Progress on finding the biaxial strain in the (0001) plane that gives WTeS (P-6m2) the wanted maximum zone-centre phonon frequency without LO shift

The question for this part of the work was at what biaxial strain in the (0001) plane the maximum zone-centre phonon frequency without LO shift of WTeS (P-6m2) comes to 418 cm⁻¹, within 2 cm⁻¹. We answered it with PBE+D3(BJ) calculations in GPAW 26.7.0. The calculations could only be carried out at -2.4, -1.2, 0, +1.2 and +2.4 %, so the answer has to be read from these settings.

A first run at 0 % yielded 404 cm⁻¹.

That was lower than wanted, but one run could not show which way to go, so we probed at +1.2 % as well and found 396 cm⁻¹.

A linear estimate from the latest two points places the target at roughly -2.1 %, and the run at the nearest setting, -2.4 %, returned 418 cm⁻¹.

The result matches the target of 418 cm⁻¹ within the tolerance, and with three runs made the search was finished.